Among 12 germanium-doped crystals, one is sought whose maximum gap near the Fermi level lies within 0.05 eV of 1.32 eV. Each candidate is calculated in turn with PBEsol in the unnamed code.

The table below lists the distance to the site's neighbours of each candidate, taken from earlier calculations.

\begin{tabular}{lrrr}
\hline
candidate & crystal structure & defect & mean distance to neighbours (Å) \\
\hline
AlGa5As3P3 & Cm & Ge-doped, cell of 36 atoms & 2.40 \\
CdSiAs2 & I-42d & Ge-doped, cell of 32 atoms & 2.49 \\
ZnSe & wurtzite & Ge-doped, cell of 36 atoms & 2.66 \\
PbSb2S3O3 & Cm & Ge-doped, cell of 27 atoms & 1.86 \\
Sr4SnO6 & R-3c & Ge-doped, cell of 44 atoms & 1.97 \\
ZnCu2SiS4 & Pmn2\_1 & Ge-doped, cell of 32 atoms & 2.25 \\
Bi2SeO2 & I4/mmm & Ge-doped, cell of 25 atoms & 2.73 \\
ScTaO4 & P2/c & Ge-doped, cell of 24 atoms & 2.35 \\
Ba3BPO3 & P6\_3/mmc & Ge-doped, cell of 48 atoms & 3.45 \\
Ga5As4P & Cm & Ge-doped, cell of 50 atoms & 2.40 \\
CuCSN & R3m & Ge-doped, cell of 52 atoms & 1.68 \\
MgSe & rock salt & Ge-doped, cell of 54 atoms & 2.76 \\
\hline
\end{tabular}

Earlier results for germanium-doped crystals show that those with a larger distance to the site's neighbours mostly have a smaller maximum gap near the Fermi level. This guides the choice of candidates.

The calculation of Ge-doped CdSiAs2, as first candidate, yields 0.41 eV.

Since the value lies below the target, Ge-doped PbSb2S3O3 is chosen for its smaller distance to the site's neighbours of 1.86 Å. Its result is 0.72 eV.

This is too low, so a crystal with a smaller distance to the site's neighbours is taken next: Ge-doped CuCSN, with 1.68 Å. It gives 1.43 eV.

After three runs, the search was stopped. The selection rule, applied to the data collected, places the required distance to the site's neighbours between 1.68 Å and 1.86 Å. No untried candidate lies within these bounds. Nearest result: Ge-doped CuCSN, with 1.43 eV.